The problem is to find which of 14 crystals of space group P-42m has a lattice parameter c of 5.11 Å, within 0.06 Å. The lattice parameter c is calculated with PET-OMAD-S+D3(BJ) in UPET, for one candidate at a time.

For all candidates, the mean atomic mass is known in advance. The values are as follows.

| candidate | mean atomic mass (u) |
|---|---|
| ZnGa2S4 | 47.58 |
| ScAl2InN4 | 33.72 |
| In2CdSe4 | 93.99 |
| Al4SbAs2P | 51.31 |
| AlGaB2P4 | 30.28 |
| GaInB2N4 | 32.77 |
| ScAl2GaN4 | 28.08 |
| AlGaIn2As4 | 78.25 |
| ScAl2BN4 | 20.72 |
| YAl2GaN4 | 33.58 |
| AlGa2BP4 | 37.64 |
| YScAl2N4 | 30.48 |
| In4SbAs2P | 95.23 |
| Ga4SbAs2P | 72.68 |

For crystals of space group P-42m, earlier results indicate that the lattice parameter c is mostly larger where the mean atomic mass is higher. The choice of candidate is guided accordingly.

The first candidate is GaInB2N4. Its lattice parameter c comes out as 4.42 Å. Since the value is too low, the next candidate should have a higher mean atomic mass. We choose Ga4SbAs2P (72.68 u), which gives 5.65 Å. The last two results suggest, on a straight line, a mean atomic mass of about 55.16 u. We therefore calculate Al4SbAs2P, whose mean atomic mass of 51.31 u is the closest remaining, and obtain 5.69 Å. The rule of thumb fails for Al4SbAs2P, whose result lies further from the target. Other factors besides the mean atomic mass must play a part. We continue the search. Since the value is too high, the next candidate should have a lower mean atomic mass. We choose YAl2GaN4 (33.58 u), which gives 4.65 Å. A straight line through the last two results puts the target at a mean atomic mass of about 41.42 u. Of the remaining candidates, AlGa2BP4 comes nearest (37.64 u), and it gives 5.13 Å. The value is within the tolerance of the target, and this crystal is the one sought.